To find the biaxial strain in the (0001) plane at which Te (P3_121) has a volume per atom of 31.11 Å³ (within 0.05 Å³), I ran a series of PBE+D3(BJ) calculations in GPAW. Runs are possible at -2.4, -1.6, -0.8 and 0 % and at no other settings.

At −2.4 %, the calculation gives 30.80 Å³. At this point the result is too low. It is known that stretching a crystal usually gives it more volume, so the search moves to −0.8 %. This gives 31.43 Å³.

Drawing a straight line through the two most recent points puts the target near −1.61 %, so the next run is at −1.6 %, the closest setting available, and it yields 31.12 Å³. This agrees with 31.11 Å³ within the tolerance, so no further runs are needed.

For reference, the table below lists all runs described above, in the order in which they were made.

| strain (%) | volume per atom (Å³) |
|---|---|
| −2.4 | 30.80 |
| −0.8 | 31.43 |
| −1.6 | 31.12 |